Locating a specified effective electron mass among crystals that contain selenium

Among 8 crystals that contain selenium, the search looks for one with an effective electron mass of 1.229 mₑ, within 0.010 mₑ. Each candidate is calculated separately with BLYP in VASP. Before these calculations, all structures had been relaxed with PBEsol.

The following table lists the band gap for each candidate, taken from earlier calculations.

| candidate | band gap (eV) |
|---|---|
| La2CuAgSe4 (Pma2) | 1.12 |
| P2Se5 (Fdd2) | 0.48 |
| YCuSe2 (P2_1/c) | 0.95 |
| LiGaSeS (Pmn2_1) | 0.74 |
| NaLiGa2Se4 (C222_1) | 1.94 |
| La4Cu2AgAuSe8 (P2) | 1.11 |
| NaLiIn2Se4 (C222_1) | 1.51 |
| MnZn3Te3Se (Amm2) | 0.43 |

Earlier results for crystals that contain selenium show that those with a larger band gap mostly have a smaller effective electron mass. The search uses this to choose the next candidate.

First calculated is P2Se5. Its effective electron mass comes out as 0.517 mₑ. To raise the result, the search moves to a smaller band gap, choosing MnZn3Te3Se (0.43 eV). Its result is 1.228 mₑ. This crystal meets the target of 1.229 mₑ, found after two runs.